We search among 12 crystals of three elements for one with a band gap of 3.174 eV within 0.200 eV, computing one candidate at a time with HSE06 in the unnamed code. The crystal structures stem from an earlier relaxation with PBE. The mean atomic mass is already known for every candidate. The table lists it:

| candidate | structure | mean atomic mass (u) |
|---|---|---|
| SrSnO3 | Imma | 51 |
| Rb2ZrCl6 | Fm-3m | 53 |
| Sc5Ga3O12 | R3 | 31 |
| CdSeO4 | Cmcm | 43 |
| SiGeO4 | Cmmm | 27 |
| Cu3Se2S | Cmcm | 63 |
| GaIn4As5 | I-4m2 | 90 |
| MgZnTe2 | P3m1 | 86 |
| YAl2N3 | Cmcm | 31 |
| Y3InN4 | R-3m | 55 |
| Ge2SnO6 | C2 | 40 |
| TiSO5 | Pnma | 23 |

Among crystals of three elements, a higher mean atomic mass has mostly gone together with a smaller band gap in earlier results, and the search makes use of this.

We start with SiGeO4. The calculation gives 4.686 eV. Since the result is too high, we go to a higher mean atomic mass: CdSeO4, at 43 u, gives 3.608 eV. From a linear estimate through the last two points, the target lies at a mean atomic mass of about 49 u. SrSnO3, at 51 u, comes closest and returns 3.071 eV. This crystal matches the target of 3.174 eV, and the search stops after three runs.